Finding the biaxial strain in the (001) plane at which NaInO (P4/mmm) reaches a chosen volume per atom

This part asks at which biaxial strain in the (001) plane the volume per atom of NaInO (P4/mmm) comes to 17.778 Å³, with a tolerance of 0.050 Å³. To answer this, calculations were run with PBE in Quantum ESPRESSO 7.5. Calculations can only be carried out at the following settings: -1.5, -0.75, 0, +0.75 and +1.5 %.

The value at +1.5 %, the first setting tried, is 17.993 Å³.

The current result is too high. From physics it is known that stretching a crystal usually gives it more volume. Following this, the next run used 0 % and gave 17.502 Å³.

Following a straight line through the last two points, the target should be reached at about +0.84 %. At +0.75 %, the closest setting available, the result is 17.753 Å³.

This meets the target of 17.778 Å³ within the tolerance, and the search ends.